A search among crystals that contain oxygen for a specified minimum direct gap

Among 13 crystals that contain oxygen, a crystal with a minimum direct gap of 4.2 eV, within 0.2 eV, is sought. The candidates are calculated individually with PBE+D3(BJ) in GPAW 26.7.0. The geometries were not optimised in these runs but taken from relaxations performed with PBEsol.

The mean atomic mass of each candidate is already known and is listed below.

<table>
<tr><th>candidate</th><th>structure</th><th>mean atomic mass (u)</th></tr>
<tr><td>Ga2CdO4</td><td>spinel</td><td>45</td></tr>
<tr><td>SiCO4</td><td>C222_1</td><td>17</td></tr>
<tr><td>KCuH2O2</td><td>C2</td><td>23</td></tr>
<tr><td>Al2O3</td><td>R3m</td><td>20</td></tr>
<tr><td>AlSbO4</td><td>P3_221</td><td>35</td></tr>
<tr><td>AlGaO3</td><td>R3c</td><td>29</td></tr>
<tr><td>Al2O3</td><td>Pbcn</td><td>20</td></tr>
<tr><td>MgZnCd2O4</td><td>P3m1</td><td>47</td></tr>
<tr><td>GeO2</td><td>P3_121</td><td>35</td></tr>
<tr><td>MgZnO2</td><td>P-4m2</td><td>30</td></tr>
<tr><td>AlSbO4</td><td>P3_121</td><td>35</td></tr>
<tr><td>GeO2</td><td>I4_1/amd</td><td>35</td></tr>
<tr><td>Mg2SnH2O5</td><td>Imm2</td><td>25</td></tr>
</table>

For crystals that contain oxygen, previous results indicate that the minimum direct gap is mostly smaller where the mean atomic mass is higher. The choice of candidates is guided accordingly. The first candidate is SiCO4, with a minimum direct gap of 6.7 eV. The value lies above the target. Moving to a higher mean atomic mass, the next choice is MgZnO2 (mean atomic mass: 30 u), with the result 2.0 eV. Since the value falls short of the target, the next candidate has a lower mean atomic mass. This is Al2O3 (R3m) (20 u), which yields 4.2 eV. This crystal therefore meets the requirement, and the search concludes after three runs.